The task is to find, among 12 crystals of three elements, a crystal whose mean nearest-neighbour distance lies within 0.0400 Å of 1.9170 Å. Candidates are calculated one after the other with PBEsol in VASP.

The table below gives the known mean atomic mass of each candidate.

| candidate | structure | mean atomic mass (u) |
|---|---|---|
| Ga6AsN5 | P3m1 | 46.9 |
| MgCo2O3 | P3m1 | 31.7 |
| Rb2BrCl | P4/mmm | 71.6 |
| AuPdSn | I4/mmm | 140.7 |
| TiSi2O6 | P-3m1 | 22.2 |
| LiGaTe2 | R3m | 83.0 |
| Zn5HgTe6 | Pm | 107.8 |
| KMnP | P4/nmm | 41.7 |
| In4CuAg | I422 | 105.1 |
| Nb2Te2O9 | Fdd2 | 45.0 |
| Hf3PbB | Pm-3m | 150.7 |
| Cd3Ni3Se4 | Pm | 82.9 |

Earlier results for crystals of three elements show that those with a higher mean atomic mass mostly have a larger mean nearest-neighbour distance. This guides the choice of the next candidate.

1. For the first candidate, In4CuAg, the calculated mean nearest-neighbour distance is 2.8204 Å.
2. With the value too high, a candidate with a lower mean atomic mass follows. TiSi2O6, whose mean atomic mass is 22.2 u, gives 1.8321 Å.
3. A straight line through the last two results puts the target at a mean atomic mass of about 29.3 u. Of the candidates left, MgCo2O3 comes nearest (31.7 u), and it gives 1.9277 Å.

This crystal is the one that was looked for, and the search ends after three runs.